We searched for the biaxial strain in the (001) plane that brings the density of Si (Ia-3) to 2.59 g/cm³ within 0.01 g/cm³, using PBE in VASP 6.6.1. The possible settings are -1.5, 0, +1.5 and +3 %, and no others.

First result: 2.53 g/cm³, at 0 %. The value so far is too low. Since stretching a crystal usually lowers its density, the next setting is -1.5 %, which gives 2.59 g/cm³. The target, 2.59 g/cm³, is met within tolerance, and the search ends.